Picking out one of the crystals of space group Cmmm by its bulk modulus

Here we have 11 crystals of space group Cmmm, and we want the one whose bulk modulus is 181.80 GPa, within 4.00 GPa. We'll compute bulk modulus candidate by candidate with MACE-MPA-0 in MACE.

Here is the volume per atom of each candidate, from earlier calculations:

```
candidate   volume per atom (Å³)
HfSiGe2O8                  9.923
Fe3Ni2Pt                  12.343
CoPdIr2Si8                15.080
SrPt3O6                   12.729
NbGaO4                    11.390
NbAsO4                    12.472
Zr3HfN4                   12.093
TaSO                      15.486
Mg5ZnS6                   17.564
TaNb3O8                   12.199
TiMo                      15.984
```

In crystals of space group Cmmm, the trend from earlier results is that the bulk modulus is mostly lower where the volume per atom is larger. We'll let that guide the choice. We begin with SrPt3O6 and get a bulk modulus of 165.90 GPa. Too low. Next is Zr3HfN4, whose volume per atom is smaller at 12.093 Å³, and it gives 256.66 GPa. From a straight line through the last two results, the target sits at about 12.618 Å³ in volume per atom. Nearest of the remaining candidates is NbAsO4 (12.472 Å³), which gives 137.20 GPa. This is too low. A crystal with a smaller volume per atom is next. This is TaNb3O8, with a volume per atom of 12.199 Å³. It gives 239.37 GPa. Since the result is above the target, we pick Fe3Ni2Pt with its larger volume per atom of 12.343 Å³. That gives 179.64 GPa. That matches the target of 181.80 GPa within the tolerance, so this crystal is the one we wanted.